Using PBEsol in the unnamed plane-wave code, we calculate the shear modulus of 15 crystals that contain arsenic one by one until we find a shear modulus of 30 GPa within 1 GPa.

Before starting, it helps to collect what earlier calculations tell us about the volume per atom of each candidate:

| candidate | structure | volume per atom (Å³) |
|---|---|---|
| AgSnAs | P4_2/mmc | 25.45 |
| In2AsP | P3m1 | 26.74 |
| ZnSnAsP | R3m | 23.55 |
| In4As3P | Amm2 | 27.49 |
| Y4ScAs5 | I4/m | 22.98 |
| Al3In5As4P4 | Cm | 24.65 |
| Al4SbAsP2 | Pmm2 | 22.99 |
| Ga3BAs3N | Cm | 17.44 |
| Ga3SbAs2 | P3m1 | 24.62 |
| Al5InAs6 | Pmm2 | 23.62 |
| Ga2BSbAs2 | P3m1 | 21.04 |
| Ga3CuAs2Se2 | P-4m2 | 22.12 |
| Al5InSbAs4P | Cm | 24.12 |
| Li5HfAs2N | P4/mmm | 14.64 |
| AlGa2AsN2 | C222_1 | 14.24 |

In earlier work on crystals that contain arsenic, crystals with a larger volume per atom mostly had a lower shear modulus. We rely on this trend, within crystals that contain arsenic, to pick the next candidate.

1. We start with Li5HfAs2N and obtain 50 GPa.
2. That is too high, so the next candidate has a larger volume per atom: Ga3CuAs2Se2, with 22.12 Å³. It gives 35 GPa.
3. The linear estimate through the last two points is a volume per atom of about 24.61 Å³. We calculate Ga3SbAs2, whose volume per atom of 24.62 Å³ is closest, and get 35 GPa.
4. The value exceeds the target. Next is AgSnAs, with a larger volume per atom, namely 25.45 Å³. The calculation gives 8 GPa.
5. A straight line through the last two results puts the target at a volume per atom of about 24.77 Å³. Of the crystals left, Al3In5As4P4 comes nearest (24.65 Å³), and it gives 34 GPa.

At this point the search has to stop. We were aiming for 30 GPa, and the rule we followed, together with what the calculations gave, narrows the volume per atom to between 24.65 Å³ and 25.45 Å³. No untried candidate sits in that interval. Of all five runs, the one for Al3In5As4P4 came nearest, at 34 GPa.